We looked for the share of Zr replaced by Nb at which ZrC (rock salt) has a volume per atom of 10.939 Å³, to within 0.090 Å³, using PBEsol in Quantum ESPRESSO 7.5. Only the settings 0, 25, 50, 75 and 100 % were available for the runs.

The search began at 0 %. The result was 12.712 Å³. After the first run at the end of the range gave too high a value, the only settings left were on one side of it. We ran 50 % next. The result was 11.781 Å³. A straight line through the last two runs reached the target at about 95 %. The nearest available setting was 100 %, which gave 10.998 Å³. This was within the tolerance, so the search ended after three runs.

The following table lists the runs in the order in which they were done.

```
share replaced (%)	volume per atom (Å³)
0	12.712
50	11.781
100	10.998
```